Target: a formation energy of -3.050 eV/atom, within 0.100 eV/atom. The candidates are 15 crystals of space group R-3. Their formation energy is calculated one by one with r2SCAN in VASP 6.6.1. The table below shows the volume per atom for each candidate. These values come from earlier calculations.

\begin{tabular}{lr}
\hline
candidate & volume per atom (Å³) \\
\hline
CaSnB2O6 & 11.07 \\
La3Rh2 & 26.47 \\
Li6MoO6 & 9.70 \\
LuInO3 & 13.29 \\
MgSiO3 & 8.74 \\
La3Ir2 & 26.78 \\
La3Co2 & 25.00 \\
BaTiB2O6 & 12.12 \\
Mg6WTeO12 & 10.90 \\
MnZnC2O6 & 9.80 \\
CuAg5Sn6 & 22.46 \\
LaScB2Te6 & 32.36 \\
La2TiZnO6 & 12.31 \\
PdPt3Te8 & 24.53 \\
Ba2BiSbO6 & 15.73 \\
\hline
\end{tabular}

Among crystals of space group R-3, a larger volume per atom mostly goes with a higher formation energy. Earlier results show this. The choice of candidate follows from it.

The first candidate is La3Co2. Its formation energy comes out at 0.062 eV/atom. The result is above the target. So a crystal with a smaller volume per atom comes next: MgSiO3, at 8.74 Å³. It yields -3.008 eV/atom. It matches the target of -3.050 eV/atom. The search stops after two runs.